We look for the biaxial strain in the (001) plane at which TiTa (Cmmm) has a volume per atom of 17.480 Å³. A deviation of up to 0.020 Å³ is accepted. The calculations use PBEsol in CP2K. Runs can be carried out at 0, +1, +2 and +3 % and at no other settings.

At 0 %, the first run gives 17.127 Å³. The last value was too low. It is known that stretching a crystal usually gives it more volume. We therefore try +1 %. With this setting the result is 17.248 Å³. A straight line through the last two runs reaches the target at about +2.9 %. The nearest available setting is +3 %. It gives 17.483 Å³. This value, 17.483 Å³ at +3 %, lies within the tolerance. The search ends here after three runs.